LaAlO3 (cubic perovskite): finding the biaxial strain in the (001) plane that gives the wanted mean nearest-neighbour distance

The mean nearest-neighbour distance of LaAlO3 (cubic perovskite) should come to 2.0329 Å (tolerance 0.0008 Å). The biaxial strain in the (001) plane is varied, and each setting is calculated with LDA in Quantum ESPRESSO. We can set up runs at -0.8, 0, +0.8 and +1.6 % and at no other setting.

The first setting tried is 0 %, which gives 2.0273 Å.
Stretching a crystal usually moves its atoms apart. With the value too low, that points to +1.6 % as the next setting. Result: 2.0324 Å.
That is within the tolerance of the target, so the search stops here.